Here I looked for the biaxial strain in the (0001) plane that gives HfSiGe2O8 (P3) a band gap of 3.422 eV, allowing a deviation of 0.010 eV. All runs used PBE in Quantum ESPRESSO 7.5. Since the calculations can only be done at -1.2, 0, +1.2 and +2.4 %, the question really comes down to which of these settings gets closest.

At 0 %, the starting point, the result is 3.601 eV. Too high so far. To see which way the value moves, a second run was made at +2.4 %, with the result 3.418 eV. That is close enough to 3.422 eV, so no further runs were needed.